The mean nearest-neighbour distance of Pt (fcc) as a function of share of Pt replaced by Au

Using ABINIT with PBE, we search for the share of Pt replaced by Au giving Pt (fcc) a mean nearest-neighbour distance of 2.9377 Å, within 0.0070 Å. Runs can only be done at 0, 25, 50, 75 and 100 %.

A first run at 75 % returns 2.9031 Å. Too low so far. To find the right direction, a second run at 50 % is made, giving 2.8495 Å. From a straight line through the two latest results, the target should lie near 91 %. The closest setting, 100 %, gives 2.9407 Å. That is close enough to the target of 2.9377 Å, and the search stops here.